Tuning the mean nearest-neighbour distance of Sn (diamond) by biaxial strain in the (110) plane

I now ask what biaxial strain in the (110) plane brings the mean nearest-neighbour distance of Sn (diamond) to 2.8197 Å, allowing a tolerance of 0.0010 Å. To find out, I carried out a series of GFN1-xTB calculations in tblite. The available data are limited to the settings -1, -0.5, 0, +0.5 and +1 %.

A first calculation at 0 % yields 2.8173 Å. The value so far is too low. Since stretching a crystal usually moves its atoms apart, I move to +0.5 %, which gives 2.8204 Å. With this result inside the tolerance, no further runs are needed. The search took two runs.